At what share of O replaced by S does the formation energy of PbO (Pbcm) reach −0.83 eV/atom, within 0.03 eV/atom? Calculations with rVV10 in the unnamed plane-wave code were used to find out. Calculations are available only at the following settings: 0, 25, 50, 75 and 100 %.

The first run, at 25 %, gives −0.95 eV/atom. This falls short of the target, but a single run cannot tell which way to go. A second run at 0 % gives −1.23 eV/atom. The last step went the wrong way, so the next run is at 50 %, on the other side. It gives −0.82 eV/atom. That meets the target within the tolerance, which ends the search after three runs. An interpolation between the runs puts the point where the value equals −0.83 eV/atom at about 48.1 %.